The strain along [0001] under uniaxial stress needed for a chosen uniaxial stress in Si3Ge3N8 (R3)

Target: a uniaxial stress of -14.57 GPa for Si3Ge3N8 (R3), with a tolerance of 1.00 GPa. We vary the strain along [0001] under uniaxial stress and calculate each case with HSE06 in VASP 6.6.1. The available runs are at -3, -1.5, +1.5 and +3 % only.

The first run, at -1.5 %, gives -7.23 GPa.

So far the result is too high. The physics helps here: more stretching needs more tensile stress. Following that, we run -3 % and obtain -14.68 GPa. This is close enough to -14.57 GPa, within the tolerance. The search ends after two runs.